We want the biaxial strain in the (010) plane at which Mg3AsP (Pmm2) has an in-plane stress of 1.5 GPa, to within 0.3 GPa, and we find it with SevenNet-l3i5 calculations in SevenNet. Results can be obtained for -3, -1.5, +1.5 and +3 % and nothing in between.

The search opens at -3 %, with a result of -3.5 GPa. The value so far is too low. Since more stretching needs more tensile stress, the next setting to try is -1.5 %, which gives -1.7 GPa. A linear estimate from the last two runs points to about +1.2 %. The nearest setting we can use is +1.5 %, and it gives 1.6 GPa. That is within the tolerance, so the search ends here after three runs.

For reference, here are all the runs, in the order they were carried out.

```
strain (%)  in-plane stress (GPa)
-3                           -3.5
-1.5                         -1.7
1.5                           1.6
```